At which biaxial strain in the (010) plane does the band gap of B6PN5 (Cm) come to 2.44 eV, within 0.02 eV? Calculations with HSE06@PBE in GPAW give the answer. Before these calculations, all structures had been relaxed with r2SCAN. Calculations are available only at the following settings: -2, -1, 0, +1 and +2 %.

Starting at -2 %, we obtain 2.56 eV. The first run was made at an extreme setting, and the result was above the target. Only one side of the range is left to try. With -1 % the value is 2.43 eV. This meets the target within the tolerance. In total the search took two runs. For an exact value of 2.44 eV, interpolation between the runs gives about -1.08 %.